The biaxial strain in the (0001) plane is varied until the mean nearest-neighbour distance of CdPSe3 (R-3) comes to 2.3069 Å, within 0.0010 Å. The runs use r2SCAN+D3(BJ) in VASP 6.6.1. A run can be set up at -2, -1, 0, +1 and +2 %, but not at any other setting.

The first run, at 0 %, gives 2.3138 Å. The current result is too high, and stretching a crystal usually moves its atoms apart. The search therefore continues with -2 %, which gives 2.3011 Å. By a linear estimate from the last two runs, the target lies at about -1.1 %. The next run uses the nearest setting, -1 %, and gives 2.3072 Å. This is within tolerance: 2.3072 Å at -1 %. The search stops here, after three runs.

The following table gives each run in sequence, from first to last.

```
strain (%)  mean nearest-neighbour distance (Å)
0                                        2.3138
-2                                       2.3011
-1                                       2.3072
```